# Screening crystals that contain lead by band gap

The question is which of 10 crystals that contain lead comes within 0.20 eV of a band gap of 2.30 eV. Calculations with r2SCAN in GPAW check one candidate at a time. Structure relaxation precedes these calculations and uses PBEsol.

For every candidate, the mean atomic mass is known in advance:

```json
[
  {"candidate": "Ge7Pb", "structure": "P3m1", "mean atomic mass (u)": 89.5},
  {"candidate": "PbF2", "structure": "P4_12_12", "mean atomic mass (u)": 81.7},
  {"candidate": "SiPbO4", "structure": "Cmmm", "mean atomic mass (u)": 49.9},
  {"candidate": "Hg4SiPbP4", "structure": "Amm2", "mean atomic mass (u)": 116.2},
  {"candidate": "HfTiPb2O6", "structure": "Amm2", "mean atomic mass (u)": 73.7},
  {"candidate": "CaTi2PbO6", "structure": "P4mm", "mean atomic mass (u)": 43.9},
  {"candidate": "GeSn2Pb", "structure": "Pmm2", "mean atomic mass (u)": 129.3},
  {"candidate": "HgPb3Te3S", "structure": "P3m1", "mean atomic mass (u)": 154.6},
  {"candidate": "SiPbC2", "structure": "R3m", "mean atomic mass (u)": 64.8},
  {"candidate": "AlGa3Pb2O8", "structure": "P1", "mean atomic mass (u)": 55.6}
]
```

Earlier results on crystals that contain lead guide the selection. Where the mean atomic mass is higher, the band gap is mostly smaller. The first calculation treats SiPbC2 and yields 0.82 eV. The result falls short of the target. We move to a lower mean atomic mass and pick CaTi2PbO6 (43.9 u), which gives 2.34 eV. This is the crystal sought. The search takes two runs in all.